Screening crystals that contain tellurium for a target effective hole mass

The aim is to find, among 10 crystals that contain tellurium, a crystal whose effective hole mass is within 0.070 mₑ of 1.610 mₑ. Each candidate is calculated in turn with LDA in VASP 6.6.1. The calculations use structures previously relaxed with r2SCAN+D3(BJ). The minimum direct gap of each candidate, known from earlier calculations, is listed below.

| candidate | minimum direct gap (eV) |
|---|---|
| TeI (C2/m) | 0.820 |
| Te2C (Pnma) | 0.980 |
| SiSbTe3 (R-3) | 0.447 |
| TeCl (C2/m) | 0.801 |
| Ga4TeSe3 (Cm) | 0.529 |
| In3TeSeS (Cm) | 0.364 |
| Sn4TeS7 (P3m1) | 0.749 |
| Mo2TeS3 (Cm) | 1.230 |
| W2Mo2Te5S3 (Pm) | 0.892 |
| BiSbTe2Se (Cm) | 0.396 |

The choice uses the trend found earlier for crystals that contain tellurium: a larger minimum direct gap mostly comes with a larger effective hole mass. For the first candidate, W2Mo2Te5S3, the effective hole mass is 2.170 mₑ. A smaller minimum direct gap should lower the result, so Sn4TeS7 (0.749 eV) is calculated next, giving 0.470 mₑ. Linearly, the last two results point to a minimum direct gap of about 0.845 eV. Among the remaining candidates, TeI (0.820 eV) is closest. It gives 0.988 mₑ. The search stopped without a match. A minimum direct gap between 0.820 eV and 0.892 eV would be expected from the results and the guiding rule, but no candidate left to try falls in that range. The value closest to it was 2.170 mₑ, obtained for W2Mo2Te5S3.